At what biaxial strain in the (0001) plane does the volume per atom of AlIn3Sb4 (R3m) come to 37.2 Å³? A result within 0.1 Å³ is accepted, and each run is made with PET-OMat-S in UPET. Only a limited set of settings is available for the calculations, namely 0, +1.5, +3 and +4.5 %.

A first run is made at 0 %, and a value of 34.9 Å³ is obtained.

It is known that stretching a crystal usually gives it more volume. With the current value too low, the setting is therefore moved to +3 %, and 36.4 Å³ is obtained.

A straight line through the last two runs reaches the target at about +4.6 %. The nearest available setting is +4.5 %, which gives 37.2 Å³.

This value is accepted, as it lies within the tolerance of the target.